**Finding the pressure that gives AlBN2 (P-6m2) the wanted band gap**

The task is to find out at which pressure the band gap of AlBN2 (P-6m2) equals 2.67 eV, within 0.01 eV, using calculations with MS2 in VASP. Before these calculations, the crystal structures had been relaxed with a different method, PBE+D3(BJ). We can only run the calculations at the following settings: 0, 0.5, 1, 1.5 and 2 GPa. Values in between are not available.

We start at 0 GPa and get 2.74 eV.

Here is what we know so far: the first run used the end of the range, and its value is too high. The remaining settings all lie on one side of it. Trying 1 GPa next, we get 2.61 eV.

With a straight line through the two latest results, we expect the target near 0.54 GPa. The nearest setting we have is 0.5 GPa, and there we get 2.67 eV.

That is close enough to the target of 2.67 eV, so the search stops here after three runs.